Which crystal, of 10 crystals of space group P2/m, reaches a longitudinal speed of sound of 3.349 km/s, within 0.200 km/s? Candidates are calculated singly with PET-MAD-S 1.6 in UPET 0.3.1. The mean atomic mass of each candidate is already known:

```json
[
  {"candidate": "ZrMo3N4", "mean atomic mass (u)": 54},
  {"candidate": "Ti8CN3", "mean atomic mass (u)": 36},
  {"candidate": "Sc3AlInN5", "mean atomic mass (u)": 35},
  {"candidate": "Hf2TiN2", "mean atomic mass (u)": 87},
  {"candidate": "TiNbRu2O8", "mean atomic mass (u)": 39},
  {"candidate": "Ti4Si3Ge", "mean atomic mass (u)": 44},
  {"candidate": "TaW2MoSi8", "mean atomic mass (u)": 72},
  {"candidate": "CuAu3Sn4", "mean atomic mass (u)": 141},
  {"candidate": "CuAu3Si4", "mean atomic mass (u)": 96},
  {"candidate": "HfTi2NbN4", "mean atomic mass (u)": 53}
]
```

Earlier results for crystals of space group P2/m suggest that a higher mean atomic mass usually comes with a lower longitudinal speed of sound. The search uses this.

1. For HfTi2NbN4, the first candidate, the longitudinal speed of sound comes out as 7.029 km/s.
2. The last result is too high. A higher mean atomic mass points to CuAu3Sn4 (141 u), which gives 3.213 km/s.

That matches 3.349 km/s within the tolerance. The search stops after two runs.